# A screen of point defects in crystals that contain oxygen by defect formation energy

This page records a search among 12 point defects in crystals that contain oxygen for a defect formation energy of −2.4 eV (tolerance 0.4 eV). Each candidate was calculated individually with PET-OMat-S as implemented in UPET.

Values of the outward shift of the neighbours from earlier calculations are available for all candidates and are shown in the table.

| candidate | crystal structure | defect | mean outward shift of neighbours (Å) |
|---|---|---|---|
| CdSiSnO5 | C2/c | Si-on-Sn antisite, cell of 48 atoms | −0.23 |
| BiSbO4 | C2/c | Sb-on-Bi antisite, cell of 36 atoms | −0.02 |
| Sr2TaAlO6 | Fm-3m | Sr vacancy, cell of 39 atoms | 0.06 |
| ScTaPb2O6 | Amm2 | Ta-on-Pb antisite, cell of 30 atoms | −0.20 |
| InCuO2 | R-3m | Cu-on-In antisite, −2% biaxial strain in the (0001) plane, cell of 28 atoms | −0.07 |
| MgZn3Cd2O6 | P3m1 | Mg-on-Zn antisite (site 2 of 3), cell of 36 atoms | −0.01 |
| BaBe3O4 | P-62c | Be vacancy (3-fold site), cell of 63 atoms | 0.20 |
| ZnO | zinc blende | O vacancy, cell of 31 atoms | −0.17 |
| Al2GaInO6 | R3 | In vacancy, cell of 39 atoms | 0.11 |
| MgPtO2 | R-3m | Pt-on-Mg antisite, cell of 28 atoms | −0.04 |
| ScAl2GaO6 | R3 | Sc-on-Ga antisite, cell of 40 atoms | 0.05 |
| HfSiO4 | I4_1/a | Si vacancy, cell of 23 atoms | 0.19 |

Earlier results for point defects in crystals that contain oxygen show that those with a larger outward shift of the neighbours mostly have a higher defect formation energy. This tendency guides the choice of the next candidate.

For the Sb-on-Bi antisite in BiSbO4, the first candidate, the calculated defect formation energy is −0.1 eV. The next candidate is the Cu-on-In antisite in InCuO2, selected for its smaller outward shift of the neighbours of −0.07 Å, since the previous value was too high. Its result is 2.7 eV. Contrary to the rule of thumb, the result for the Cu-on-In antisite in InCuO2 moved away from the target, so the outward shift of the neighbours is evidently not the only factor. The search continues. To lower the result, a candidate with a smaller outward shift of the neighbours is needed. The Ta-on-Pb antisite in ScTaPb2O6, at −0.20 Å, gives 1.0 eV. As the result exceeds the target, the search moves to a smaller outward shift of the neighbours. The next candidate, the Si-on-Sn antisite in CdSiSnO5 (−0.23 Å), yields −2.1 eV. The result falls within the tolerance, so this crystal is the one that was looked for, and the search ends after four runs.